The pressure required for TiAu (CsCl type) to have a volume per atom of 16.6 Å³, within a tolerance of 0.1 Å³, is found through a series of CHGNet 0.3.0 calculations in the chgnet package. Runs can be carried out at 0, 2.5, 5 and 7.5 GPa, and at no other setting.

The search begins at 0 GPa, where the result is 17.3 Å³. Physical reasoning fixes the next step. The present value is too high, and pressure lowers the volume per atom, so the search continues with 2.5 GPa, giving 17.0 Å³.

A linear estimate from the last two results places the target near 5.8 GPa. The closest setting available, 5 GPa, yields 16.6 Å³. With the result inside the tolerance, the search is complete after three runs.